**Finding the biaxial strain in the (100) plane at which Sr2ZrSnO6 (I4/m) has the desired volume per atom**

This search concerns Sr2ZrSnO6 (I4/m): which biaxial strain in the (100) plane brings its volume per atom to 13.63 Å³, within 0.02 Å³? Each run is a calculation with PBEsol in VASP. Calculations are possible at -0.75, 0, +0.75 and +1.5 % and at no other settings.

A first run is made at 0 %. It gives 13.51 Å³. It is known that stretching a crystal usually gives it more volume. With the current value too low, this points to +1.5 % as the next setting, which gives 13.75 Å³. By a linear estimate from the last two runs, the target lies near +0.75 %. The closest available setting, +0.75 %, gives 13.63 Å³. This agrees with the target of 13.63 Å³ within the tolerance. The search stops.

For reference, the runs are collected in the following table in the order carried out.

| strain (%) | volume per atom (Å³) |
|---|---|
| 0 | 13.51 |
| 1.5 | 13.75 |
| 0.75 | 13.63 |